Using rev-vdW-DF2 in VASP 6.6.1, I searched for the pressure at which the calculated lattice parameter c of ZnCu2SnO4 (P4mm) equals 6.977 Å to within 0.040 Å. Calculations can be carried out only at the following settings: 0, 1.5, 3, 4.5 and 6 GPa.

I started the search at 0 GPa, which gave 7.492 Å. Given that pressure usually shortens the lattice parameters, and that the value so far was too high, the appropriate next setting was 3 GPa. At this setting I found 6.953 Å. This lies within the tolerance around the target of 6.977 Å, so I ended the search after two runs. If I interpolate between the runs, I obtain about 2.87 GPa as the setting giving exactly 6.977 Å.